Which of 12 crystals of space group P4mm reaches a transverse speed of sound of 1.81 km/s within 0.06 km/s? We answer this by calculating each candidate in turn with SevenNet-0 in SevenNet 0.13.0.

The table lists the mean atomic mass of each candidate, which is already known.

```
candidate   mean atomic mass (u)
TaCuW2                       153
Al3CoNiRu                     50
HfTi3CN3                      47
Al5Ni3CuRu                    48
Ca2LaSiP                      56
NiCu2Ag                       73
HfTiTaCo9                     78
CoCuPtRu                     105
Nb2Cr2CN                      53
Mn2Al2SiGe                    44
Al5Ni3CuIr                    57
Al2CuPtRu2                    86
```

The search draws on earlier results for crystals of space group P4mm, in which the transverse speed of sound is mostly lower where the mean atomic mass is higher.

The first candidate is Al5Ni3CuIr, and its transverse speed of sound comes out as 1.94 km/s.

The result exceeds the target. We therefore pick NiCu2Ag, whose mean atomic mass is higher at 73 u, and obtain 1.80 km/s.

This crystal is the one the search looks for, so it ends here.